To find out which biaxial strain in the (0001) plane brought the in-plane stress of Y (hcp) to 0.7 GPa (within 0.2 GPa), I did a series of calculations in LAMMPS with MEAM. Runs were possible at -2, -1, +1 and +2 % and at no other settings.

The starting point was -1 %, and the run there gave -0.9 GPa. With the result too low, I used the fact that more stretching needs more tensile stress to pick the side of the next step. +1 % gave 0.8 GPa. The result was within the tolerance, which ended the search after two runs.